## La2Sc2SiSn (I4mm): the biaxial strain in the (001) plane required for a prescribed mean nearest-neighbour distance

We sought the biaxial strain in the (001) plane at which the mean nearest-neighbour distance of La2Sc2SiSn (I4mm) reaches 3.004 Å, within 0.001 Å, using PBEsol calculations in Quantum ESPRESSO 7.5. Runs can be carried out only at -0.5, 0, +0.5 and +1 %, with no intermediate settings.

The search starts at +0.5 % with a result of 3.016 Å.

With the current value too high, the choice of the next setting follows from the fact that stretching a crystal usually moves its atoms apart. Accordingly, 0 % is calculated next and yields 3.011 Å.

According to a linear estimate from the last two runs, the target is reached at about -0.70 %. At -0.5 %, the closest available setting, we find 3.004 Å.

With this result inside the tolerance, the search stops, having taken three runs in total.